Here the question is at which biaxial strain in the (11-20) plane the density of YGaN2 (P3m1) comes to 5.34 g/cm³ (within 0.01 g/cm³). Calculations with PBEsol in VASP 6.6.1 provide the answer. Runs are available at -2.25, -1.5, -0.75 and 0 % and at no other settings.

A first run at 0 % returns 5.30 g/cm³. The value so far is too low. Since stretching a crystal usually lowers its density, the next run moved to −1.5 %, which gave 5.37 g/cm³. From a straight line through the last pair of results, the target should be reached near −0.86 %. The nearest setting available to us is −0.75 %, and it yields 5.34 g/cm³. This is within the tolerance of the target value, so the search ends here after three runs.